# Matching a wanted minimum direct gap within a set of crystals of space group Cm that contain selenium

The question is which of 8 crystals of space group Cm that contain selenium has a minimum direct gap of 0.434 eV, within 0.080 eV. We calculate the minimum direct gap one candidate at a time, with r2SCAN in the unnamed plane-wave code. The structures used here were not relaxed with the same method. They had been relaxed earlier with PBEsol.

We already know the mean atomic mass of all candidates, as follows.

| candidate | mean atomic mass (u) |
|---|---|
| Zn2SeS | 60.45 |
| ScGe2Sb3Te4Se4 | 98.70 |
| ZnCd2HgSe4 | 100.83 |
| Ge4Sn2Te3Se3 | 95.64 |
| ZnBe2CdTe3Se | 82.20 |
| Mg5Se2S3 | 37.56 |
| Al2GaInSe6 | 71.23 |
| Cd10Se9S | 93.34 |

Among crystals of space group Cm that contain selenium, a higher mean atomic mass has mostly gone with a smaller minimum direct gap in earlier results. We use this to decide which candidate to try.

1. For Zn2SeS, the first candidate, the minimum direct gap is 2.256 eV.
2. That is too high, so we turn to a crystal with a higher mean atomic mass: Ge4Sn2Te3Se3, whose mean atomic mass is 95.64 u. It gives 0.380 eV.

This crystal satisfies the requirement, and we can stop after two runs.